In this part we want to find which of 12 crystals of two elements has a band gap of 1.6 eV, within 0.2 eV. The band gap is calculated for one candidate at a time with DD-PBE0 in VASP 6.6.1. The structures we used were relaxed beforehand with a different method, r2SCAN.

The table below lists the mean atomic mass of each candidate, which we already know.

| candidate | structure | mean atomic mass (u) |
|---|---|---|
| NaN3 | C2/m | 16.25 |
| CdS | zinc blende | 72.23 |
| Ag3P | R-3m | 88.65 |
| GaSb | zinc blende | 95.74 |
| MgO | P4_2/mnm | 20.15 |
| MgSe | zinc blende | 51.64 |
| BeO | P4_2/mnm | 12.51 |
| BeSe | zinc blende | 43.99 |
| BP | wurtzite | 20.89 |
| TiO2 | I4_1/amd | 26.62 |
| LiN3 | C2/m | 12.24 |
| CaH2 | Pnma | 14.03 |

To pick candidates, we used a trend from earlier results for crystals of two elements. There, a higher mean atomic mass mostly comes with a smaller band gap.

The first candidate is GaSb, and its band gap comes out as 0.3 eV.

The result is too low. Ag3P, with a mean atomic mass of 88.65 u, is a candidate with a lower mean atomic mass, and it gives 1.7 eV.

Since this is within the tolerance of the target, we can stop here.